I want the number of layers that brings the electron affinity of CaCl2 (R-3m) to 2.794 eV, within 0.009 eV, and I find it through rev-vdW-DF2 calculations in Quantum ESPRESSO 7.5. Calculations can be run at 1, 2, 3 and 5 layers, but not at values in between or beyond these.

The run at 1 layer comes first and gives 2.612 eV. Because the first run, at the end of the range, gave a value that was too low, I could only move in one direction. I chose 2 layers and obtained 2.713 eV.

That moved toward the target without reaching it. I continue in the same direction to 5 layers and get 2.790 eV. That is within the tolerance, so the search stops here.